# Finding the biaxial strain in the (100) plane that gives Ta2O5 (Pmmn) a target band gap

For Ta2O5 (Pmmn), the band gap should come to 2.410 eV, within 0.020 eV. Calculations with PBEsol in SIESTA determine the biaxial strain in the (100) plane needed. All structures were taken after a relaxation with r2SCAN. Calculations are available only at the following settings: -1.6, 0, +0.8 and +1.6 %.

The first run, at 0 %, gives 2.190 eV. The result falls short of the target. A second run at -1.6 %, needed to find the direction, yields 1.978 eV. The linear estimate from the last two runs is about +1.66 %. We take +1.6 %, the nearest setting available, and obtain 2.405 eV. With this value inside the tolerance, no further runs are needed.